Screening crystals of space group R3m for a target band gap

The target is a band gap of 2.595 eV, within 0.100 eV. There are 12 crystals of space group R3m to choose from. Each is calculated in turn with HSE06 in VASP. The structures used here were relaxed with PBEsol before these calculations were made.

The mean atomic mass is known for all candidates. It is listed below.

| candidate | mean atomic mass (u) |
|---|---|
| Ge2TeS | 76 |
| ScInPN | 51 |
| KNbO3 | 36 |
| AuBiPI | 141 |
| ZnCdSe2 | 84 |
| ScInN2 | 47 |
| TiCdSb2 | 101 |
| HgSbAs | 132 |
| TiCdAs2 | 78 |
| TiCdP2 | 56 |
| BaTi2PbO6 | 54 |
| Mg2AsI | 63 |

For crystals of space group R3m, earlier results link the mean atomic mass and the band gap. A higher mean atomic mass mostly means a smaller band gap. The choice of candidates follows this rule.

First, AuBiPI is calculated. The result is 0.000 eV. Too low. A crystal with a lower mean atomic mass is next. Ge2TeS has 76 u and gives 0.553 eV. Since the value is too low, we move to a lower mean atomic mass. The candidate is ScInN2 (47 u), which gives 2.294 eV. The last two results, on a straight line, put the target near 42 u in mean atomic mass. The nearest remaining candidate, KNbO3 (36 u), gives 3.752 eV. The search ends without a match. From the results so far and the search rule, the wanted crystal should have a mean atomic mass between 36 u and 47 u. No untried candidate lies in that range. The closest result was that of ScInN2, at 2.294 eV.